# Identifying a crystal with a required effective hole mass among crystals of three elements

We sought, among 9 crystals of three elements, a crystal with an effective hole mass of 0.7 mₑ, within 0.1 mₑ. The effective hole mass was calculated for one candidate at a time with revTPSS in VASP. The table below gives the band gap of each candidate, taken from earlier calculations.

| candidate | structure | band gap (eV) |
|---|---|---|
| Al2SbAs | R3m | 0.661 |
| SiP2O7 | P6_3/m | 6.223 |
| Mg3SO2 | P-3m1 | 0.504 |
| GaIn3S6 | R3 | 0.578 |
| LiBO2 | P2_1/c | 5.808 |
| TlReS4 | I4_1/amd | 0.769 |
| Ca2Ta2O7 | Fd-3m | 2.355 |
| ScNbO4 | P-4m2 | 1.858 |
| Ge2SnO6 | C2/c | 2.305 |

Earlier results for crystals of three elements show that those with a larger band gap mostly have a larger effective hole mass, and this trend was used to guide the choice of candidates.

Starting with ScNbO4, the calculated effective hole mass is 1.2 mₑ.

The value lies above the target. The next candidate, Mg3SO2, has a smaller band gap of 0.504 eV and yields 0.5 mₑ.

Joining the last two points by a straight line suggests a band gap of roughly 0.891 eV. We therefore calculated TlReS4 (0.769 eV), the closest of those left, obtaining 0.7 mₑ.

This crystal is therefore the one sought, and the search ends here.